This search looks for the pressure at which B2PN (Amm2) reaches a lattice parameter a of 6.730 Å, within 0.030 Å. I ran the calculations with r2SCAN+D4 in the unnamed plane-wave code. My runs are restricted to a fixed set of settings, namely 0, 1, 2 and 3 GPa.

I started at 3 GPa and obtained 6.586 Å. So far the result is too low. It is known that pressure usually shortens the lattice parameters. On that basis I continued with 2 GPa, which gave 6.718 Å. The result lies within the tolerance of the target, so no further runs are needed.